## Following the distance to the site's neighbours of PbSe (rock salt) as the share of Pb replaced by Na changes, up to the target value

We want the share of Pb replaced by Na at which PbSe (rock salt) has a distance to the site's neighbours of 3.090 Å, give or take 0.003 Å. To find it we run r2SCAN calculations with the unnamed plane-wave code. Keep in mind, though, that runs are possible at 0, 3.7, 6.25 and 12.5 % and nowhere in between.

First we try 3.7 %. That gives 3.075 Å.

That's below the target. Since one run can't tell us the direction, we add a run at 0 %, which gives 3.089 Å. That is close enough, and with two runs made the search is finished.